We look for the share of B replaced by P at which ScTaB4 (Pmmm) has a lattice parameter c of 5.405 Å. A deviation of up to 0.020 Å is accepted. The calculations use PBEsol in VASP 6.6.1. Calculations are available only at 0, 6.25, 12.5 and 25 %.

At 25 %, the first run gives 5.688 Å.

With the starting setting at the edge of what is available and its result above the target, the search can only proceed in one direction. It moves to 12.5 %, where the calculation returns 5.475 Å.

A linear estimate from the last two runs puts the target near 8.4 %. The closest setting that can be used is 6.25 %. The run there gives 5.415 Å.

The result lies within the tolerance. The search took three runs in total.